Using PBEsol in Quantum ESPRESSO 7.5, we look for the biaxial strain in the (0001) plane that brings the band gap of GaIn3O6 (R3) to 0.82 eV, within 0.02 eV. The crystal structures were relaxed beforehand with PBE, and these calculations start from those structures. We're limited here, because the only settings available for a run are 0, +1, +2 and +3 %.

First we try +3 %. That gives 0.70 eV. An extreme setting was tried first, and its value is too low. The search therefore moves to the remaining side, starting with +2 %, which yields 0.83 eV. That result is within the tolerance, and the search ends.